We determine the biaxial strain in the (001) plane at which the band gap of LiInTe2 (I-42d) reaches 1.332 eV, within 0.006 eV, using PBE calculations in GPAW 26.7.0. Calculations are available only at 0, +1.5, +3 and +4.5 %.

Starting at 0 %, we obtain 1.415 eV. The first run sat at the edge of the available settings and exceeded the target. The search therefore moved inward to +1.5 %, where the result was 1.381 eV. From the last two runs, a linear estimate puts the target at about +3.7 %. The closest available setting is +3 %, which gives 1.348 eV. We continue in the same direction to +4.5 %, since the previous step did not go far enough. This gives 1.318 eV. The search ends unsuccessfully: +3 % and +4.5 % are neighbours whose results enclose 1.332 eV, yet both miss the tolerance. Interpolating linearly gives about +3.8 %. Of the two, +4.5 % is closer, at 1.318 eV.